Which of 12 films with (100) faces that contain oxygen has an ionisation energy of 6.93 eV, to within 0.10 eV? To answer this, candidates are calculated one after another with PBEsol, using the unnamed code.

Earlier calculations give the following values of the mean nearest-neighbour distance for the candidates.

| candidate | crystal structure | film | mean nearest-neighbour distance (Å) |
|---|---|---|---|
| Li2ScInO4(100) | I-4m2 | 4.2 Å | 2.091 |
| Ba2Cu2O3(100) | – | 13 Å, Ba at the surface | 1.970 |
| Li2MgZrO4(100) | I-4m2 | 10.5 Å | 2.055 |
| Y2O3(100) | – | 11 Å, O at the surface | 2.210 |
| ScTaO4(100) | Cmmm | 13.3 Å | 1.916 |
| TiWO5(100) | Pmn2_1 | 3.8 Å | 1.778 |
| SiGeO4(100) | Pmn2_1 | 8.3 Å | 1.752 |
| Sc2O3(100) | C2/m | 11.3 Å | 2.036 |
| LaZnPO(100) | P4/nmm | 10.0 Å | 2.335 |
| Ca4As2O(100) | I4/mmm | 9.0 Å | 2.548 |
| ZnAlNO(100) | Pca2_1 | 11.0 Å | 1.832 |
| Mg4ZnO5(100) | C2/m | 12.9 Å | 1.999 |

The choice among the candidates draws on earlier results for films with (100) faces that contain oxygen, in which those with a larger mean nearest-neighbour distance mostly have a lower ionisation energy. The first candidate is Ca4As2O(100), whose ionisation energy comes out as 3.05 eV. The result lies below the target. Accordingly, ScTaO4(100) was selected, whose mean nearest-neighbour distance of 1.916 Å is smaller. Its calculation yielded 6.76 eV. A straight line through the last two results places the target at a mean nearest-neighbour distance of about 1.887 Å. Of the remaining candidates, ZnAlNO(100) comes nearest, at 1.832 Å, and it gave 5.63 eV. For ZnAlNO(100), the rule of thumb did not hold: the result moved away from the target. Evidently more than the mean nearest-neighbour distance is involved, and the search proceeds. Since the value falls short of the target, the next candidate was chosen with a smaller mean nearest-neighbour distance. This is SiGeO4(100), at 1.752 Å, and the result was 6.88 eV. The target is thus met by SiGeO4(100), at 6.88 eV.